### RbCaInP2 (P-4m2): finding the biaxial strain in the (001) plane that gives the wanted density

The task: find the biaxial strain in the (001) plane at which RbCaInP2 (P-4m2) has a density of 3.28 g/cm³, within 0.01 g/cm³. We use PBEsol+D3(BJ) in GPAW for each run. The calculations can be done at -2.4, -1.2, 0, +1.2 and +2.4 %. No other settings are available.

The first run, at 0 %, gives 3.17 g/cm³.

The last value was too low. Since stretching a crystal usually lowers its density, the right move is toward -2.4 %. The result there is 3.28 g/cm³. Good, that is within the tolerance. No more runs are needed.